We look for the share of Sb replaced by As that brings the mean nearest-neighbour distance of AlGa4Sb5 (Imm2) to 2.6213 Å, with a tolerance of 0.0300 Å. Each run uses MACE-MPA-0 in MACE 0.3.16. Only the settings 0, 40, 60, 80 and 100 % are available for runs.

Run one uses 100 % and returns 2.4788 Å. The first value is too low, and the setting behind it already lies at the edge of the range. The remaining candidates all lie on one side, and 60 % comes next. It yields 2.5272 Å. The direction is right and the step too small. A run at 40 %, further on, gives 2.5525 Å. That step helps but falls short, so you go on to 0 %, which yields 2.6831 Å. None of the available settings works. The results for 0 % and 40 % enclose the target of 2.6213 Å, and both lie outside the tolerance. Of the two, 0 % comes closest with 2.6831 Å. A linear estimate places the target at about 19 %.